Calculations with PET-OMat-S in UPET 0.3.1 are used to determine the pressure at which Ce3HfO8 (P4/mmm) attains a mean nearest-neighbour distance of 2.309 Å, to within 0.001 Å. Runs are possible at no settings other than 0, 1.5, 3 and 4.5 GPa, so the question can be answered only to within the spacing of this set.

A first calculation at 4.5 GPa yields 2.291 Å. It is known that pressure usually brings the atoms closer together. With the current value too low, this fixes the side on which the search must continue, and the run with 3 GPa returned 2.297 Å. A straight line through the last two runs reaches the target at about 0.0 GPa. The nearest available setting is 0 GPa, which gives 2.309 Å. This meets the target: at 0 GPa the result is 2.309 Å, after three runs in all.